Calculations with PET-MAD-S 1.6 in UPET are used to locate the pressure at which the lattice parameter c of AgAuPd6Sn4 (P-3m1) equals 11.3224 Å to within 0.0100 Å. Runs are available only at 0, 1.5, 3 and 6 GPa.

A first calculation at 0 GPa yields 11.4371 Å.

The result so far is too high. Since pressure usually shortens the lattice parameters, the next run uses 3 GPa, which gives 11.3293 Å.

With 11.3293 Å at 3 GPa, the target of 11.3224 Å is reached after two runs.